We look for the strain along [001] under uniaxial stress that gives AlTc2 (I4/mmm) a volume per atom of 13.662 Å³, to within 0.004 Å³. Each run is a PBEsol calculation in VASP 6.6.1. We may pick from -2.25, -1.5, -0.75 and 0 %. No other setting can be run.

The first run, at 0 %, gives 13.748 Å³. We know that stretching a crystal usually gives it more volume. The current value is too high. This points to -0.75 % as the next setting. The result is 13.719 Å³. A straight line through the last two runs reaches the target near -2.22 %. The closest available setting is -2.25 %. It gives 13.665 Å³. The result matches 13.662 Å³ within the tolerance. We stop here.